Finding the pressure that sets the lattice parameter a of Ti2AlCu (Cmmm)

The lattice parameter a of Ti2AlCu (Cmmm) should come to 5.407 Å, give or take 0.007 Å. We vary the pressure and compute the lattice parameter a with MACE-MPA-0 in MACE. The available settings are 0, 2, 4 and 6 GPa. No other settings can be run.

A first calculation at 0 GPa returns 5.496 Å. The value so far is too high. Since pressure usually shortens the lattice parameters, the next setting is 2 GPa. It gives 5.457 Å.

A straight line through the last two points gives about 4.6 GPa. The nearest available setting is 4 GPa. It yields 5.421 Å. Right direction, but too short. We continue to 6 GPa and get 5.387 Å. We found no setting within the tolerance. The target of 5.407 Å lies between the values for 4 GPa and 6 GPa. Of these, 4 GPa is closer, at 5.421 Å. Interpolating between the two gives roughly 4.8 GPa.

All runs described above are listed here in order.

```json
[
  {"pressure (GPa)": 0, "a (Å)": 5.496},
  {"pressure (GPa)": 2, "a (Å)": 5.457},
  {"pressure (GPa)": 4, "a (Å)": 5.421},
  {"pressure (GPa)": 6, "a (Å)": 5.387}
]
```